Which of 9 crystals of space group C2/m that contain selenium has a shear modulus of 9.9 GPa, within 0.5 GPa? We calculate the shear modulus with SevenNet-l3i5+D3(BJ) in SevenNet, one candidate at a time. From earlier calculations we already know the formation energy of every candidate. Here they are:

\begin{tabular}{lr}
\hline
candidate & formation energy (eV/atom) \\
\hline
Sb4Te3Se3 & -0.21 \\
Ga3SeS2 & -0.67 \\
Sb2TeSe4 & -0.11 \\
Sb2Te2Se & -0.19 \\
Sb2Se5 & -0.06 \\
PtSn2Se2S4 & -0.46 \\
Sn3Se2S4 & -0.48 \\
WMoTeSe3 & -0.52 \\
Zr2HfSe6 & -1.33 \\
\hline
\end{tabular}

We pick candidates with one trend in mind. In earlier results for crystals of space group C2/m that contain selenium, a higher formation energy mostly came with a lower shear modulus.

1. For Sn3Se2S4, our first candidate, the calculation gives 17.5 GPa.
2. We need a lower result, which points to a higher formation energy. Sb2Se5, with −0.06 eV/atom, gives 9.6 GPa.

This lies within the tolerance of the target, so we have found our crystal.